Problem: 12 crystals of space group I4/mmm are candidates for a density of 9.64 g/cm³, within 0.40 g/cm³. We calculate them one by one with LDA in VASP 6.6.1. Known beforehand is the mean atomic mass of every candidate:

```
candidate  mean atomic mass (u)
CsRe2P2                     113
Co3NiSi8                     38
Zr4TaC5                      61
Al4CuW                       59
Pt2Si                       139
TaW2                        183
HfTi6N7                      40
Ba2GeO4                      59
LaNdB8C4                     30
Ti2Ta2PN3                    66
Bi2SO2                       96
Sr2MnO4                      42
```

Guide: in earlier results for crystals of space group I4/mmm, the density is mostly higher where the mean atomic mass is higher.

The first candidate is Pt2Si, with a density of 15.29 g/cm³.

The result is above the target, so we move to a lower mean atomic mass and take Zr4TaC5, at 61 u. Result: 8.27 g/cm³.

Linear estimate from the last two results: a mean atomic mass of about 76 u. The closest remaining candidate is Ti2Ta2PN3, at 66 u. It gives 9.93 g/cm³.

Ti2Ta2PN3 meets the target with 9.93 g/cm³, after three runs.